At what strain along [111] under uniaxial stress does the transverse strain of SrTiO3 (cubic perovskite) come to 0.4 %, within 0.1 %? I answered this with PBE calculations in VASP. Because the available runs cover just -3, -1.5, +1.5 and +3 %, the question can only be answered to the resolution of these settings.

I started at -3 %, which gives 0.7 %.

It is known that a crystal that is stretched in one direction usually shrinks across it. As the result up to this point was too high, this pointed towards -1.5 %, which gave 0.4 %.

This is within the tolerance, so the search ended here.